The task is to identify which of 12 crystals of four elements has a minimum direct gap of 3.32 eV, within 0.10 eV. The minimum direct gap is calculated with SCAN in VASP, one candidate at a time. The calculations were performed on structures that had been relaxed with LDA beforehand. The candidates are listed below together with their mean atomic mass, which is known beforehand.

| candidate | structure | mean atomic mass (u) |
|---|---|---|
| Cs2InBiF6 | Fm-3m | 70 |
| Ba2InSbSe5 | Cmc2_1 | 101 |
| Ba2ZrTiO6 | P4/mmm | 51 |
| Sc2AlGa2N5 | R3m | 33 |
| Bi5SbTe5Se4 | Cm | 141 |
| Pb4Te2SeS | C2/m | 149 |
| Ba2HfTiO6 | P4/mmm | 60 |
| CaHfO2F2 | R3m | 48 |
| Ba2TiSnO6 | Fm-3m | 54 |
| ScTaPb2O6 | P4/mmm | 74 |
| YAgS2O8 | Amm2 | 32 |
| Sr2LuNbO6 | P4/mmm | 54 |

In earlier results for crystals of four elements, the crystals with a higher mean atomic mass mostly have a smaller minimum direct gap. The search makes use of this.

For Cs2InBiF6, the first candidate, the minimum direct gap comes out as 1.76 eV. This is too low, so a crystal with a lower mean atomic mass is taken next. The choice is YAgS2O8, with a mean atomic mass of 32 u, and it gives 3.25 eV. This crystal therefore meets the target of 3.32 eV, and the search concludes after two runs.